Among 8 crystals of space group Cmcm, which one has an effective electron mass of 0.75 mₑ? The tolerance is 0.05 mₑ. Candidates are calculated one after another with LDA in CP2K. Earlier calculations give the band gap for every candidate. The following table lists them.

```
candidate  band gap (eV)
Ge3SO6               2.6
CaSO4                6.0
InI                  0.8
ZrAl2O5              4.7
InCl                 0.5
CuBiSCl2             0.5
Sn3SO6               2.3
TiAl2O5              3.0
```

Among crystals of space group Cmcm, a larger band gap mostly goes with a larger effective electron mass. The search uses this rule to choose the next candidate.

Candidate one is CuBiSCl2. Its calculated effective electron mass is 0.38 mₑ. The result falls short of the target. So we choose InI, whose band gap is larger at 0.8 eV. Its result is 0.19 mₑ. Against the trend, InI gives a result further from the target. The search goes on, with band gap as a guide but not a rule. Being too low, this result points to a crystal with a larger band gap. The choice falls on Sn3SO6 (2.3 eV), which yields 0.72 mₑ. This matches the target of 0.75 mₑ within the tolerance. It is the crystal that was sought.